For TaAlO4 (C2/m), the strain along [010] under uniaxial stress is varied until the band gap is within 0.01 eV of 4.43 eV. The runs use r2SCAN in VASP. Before the present calculations, each structure was relaxed with PBE. Only the following settings can be computed: 0, +1.5, +3 and +4.5 %.

The search begins at 0 %, which gives 4.53 eV.

The first run used the setting at one end of the range. Its value was too high. Only settings on one side are left, so +1.5 % is next. It gives 4.48 eV.

The linear estimate from the last two runs is about +3.0 %. The closest setting that can be run is +3 %, and it gives 4.42 eV.

This is within the tolerance, and the search ends here.